The aim here is to find the pressure at which LaBO3 (Pnma) has a minimum direct gap of 4.849 eV, within 0.010 eV. The calculations use PBE in VASP 6.6.1. The crystal structures were relaxed with PBEsol before these calculations. The available runs cover 0, 1.5, 3 and 6 GPa, and nothing in between or beyond.

The search begins at 1.5 GPa, with a result of 4.916 eV. This is too high. A single run can't tell us which way to move, so the next run is at 3 GPa, giving 4.978 eV.

From the last two runs, a linear estimate gives roughly −0.1 GPa. The next run is at 0 GPa, the nearest available, and gives 4.843 eV. That is within the tolerance, so the search stops here.